The question is at which pressure the density of TaVMoO8 (Cm) reaches 5.45 g/cm³. A tolerance of 0.01 g/cm³ is allowed. Calculations with r2SCAN in VASP answer it. Only the following settings can be computed: 0, 2.5, 5, 7.5 and 10 GPa.

At 5 GPa, the first run yields 5.31 g/cm³.

The value so far is too low. We know that pressure raises the density. The next setting is therefore 7.5 GPa. It gives 5.38 g/cm³.

A linear estimate puts the target at about 10.0 GPa. The closest setting we can use is 10 GPa. This yields 5.45 g/cm³.

This is within the tolerance. The search ends.